Using PBEsol in VASP, we look for the strain along [0001] under uniaxial stress that brings the volume per atom of CoSn (P6/mmm) to 16.534 Å³, within 0.030 Å³. Any answer must be taken from the settings that can actually be run, which are -3, -1.5, 0, +1.5 and +3 %.

The search begins with a run at +3 %, giving 16.692 Å³. The current value is too high. It is known that stretching a crystal usually gives it more volume, so 0 % is the sensible next step. The run at 0 % gives 16.390 Å³. From a straight line through the last two runs, the target should lie near +1.4 %. A run at +1.5 %, the nearest setting on offer, gives 16.539 Å³. That is within the tolerance, and the search is complete.

For reference, all runs are set out here in chronological order.

```
strain (%)  volume per atom (Å³)
3                         16.692
0                         16.390
1.5                       16.539
```